The question was at which pressure the change in volume per atom of AgCl (rock salt) would reach -5.51 %, within 0.30 %. Calculations with GFN1-xTB in tblite were used to answer it. Calculations could be performed at 2, 4, 6 and 8 GPa, and at these settings alone.

The first run, at 6 GPa, gave -7.44 %. As the result lay below the target and the direction was not yet known, a second run was made at 4 GPa. This gave -5.32 %.

With this value inside the tolerance, the search was complete after two runs. An interpolation between the runs placed a value of exactly -5.51 % at about 4.18 GPa.